The question here is which strain along [001] under uniaxial stress sets the density of NbMo2Se4 (C2/m) to 7.717 g/cm³, within 0.004 g/cm³, and we answer it with PBEsol calculations in GPAW. Calculations are possible at 0, +1, +2 and +3 % and at no intermediate or further settings.

Our first run uses 0 % and returns 7.804 g/cm³. So far the result is too high, and stretching a crystal usually lowers its density. The search therefore continues with +2 % and obtains 7.748 g/cm³. A straight line through the two latest results crosses the target near +3.1 %. We therefore calculate at +3 %, the nearest setting, and get 7.718 g/cm³. With this value inside the tolerance, no further run is needed.